Mean nearest-neighbour distance of AlGaIn4Te3Se3 (single layer) as a function of biaxial strain in its plane

For AlGaIn4Te3Se3 (single layer), the biaxial strain in its plane is sought at which the mean nearest-neighbour distance equals 2.6409 Å, within 0.0020 Å. Calculations with PBE, carried out in CP2K, provide the answer. It should be understood that results can be obtained solely at -1.5, -0.75, 0, +0.75 and +1.5 %.

At 0 %, the starting point, the result is 2.6258 Å. The next run uses +0.75 % and gives 2.6331 Å. This setting was chosen because the value so far was too low, and stretching a crystal usually moves its atoms apart. A straight line through the last two runs reaches the target at about +1.55 %. The nearest available setting is +1.5 %, which gives 2.6404 Å. The result is thus close enough to the target, and the search is complete after three runs.